Which of 8 crystals that contain nitrogen has an elastic constant C13 of 104.38 GPa, to within 5.00 GPa? To answer this, the elastic constant C13 is calculated with PET-OMAD-S in UPET 0.3.1 for one candidate at a time. Earlier calculations provide the formation energy for every candidate, as given in the following table.

| candidate | structure | formation energy (eV/atom) |
|---|---|---|
| Zr3Si3N8 | P-6 | -1.21 |
| Ga3InB2N6 | P3m1 | -0.32 |
| Sc4AlN5 | I4/m | -1.88 |
| Al3Ga5As5N3 | P3m1 | -0.26 |
| NaCa6LiN2 | P-6m2 | -0.50 |
| GaCN2 | P6_3/mmc | 0.13 |
| TaV5N6 | P-62m | -1.29 |
| HfTi2CN2 | P3m1 | -1.63 |

Previous results for crystals that contain nitrogen indicate that the elastic constant C13 is mostly lower where the formation energy is higher. This relation informs the selection. For NaCa6LiN2, the first candidate, the calculation yields 3.75 GPa. To raise the result, the search moves to a lower formation energy, selecting Sc4AlN5 (-1.88 eV/atom). The value obtained is 106.56 GPa. With this value, the crystal meets the target of 104.38 GPa and the search is complete after two runs.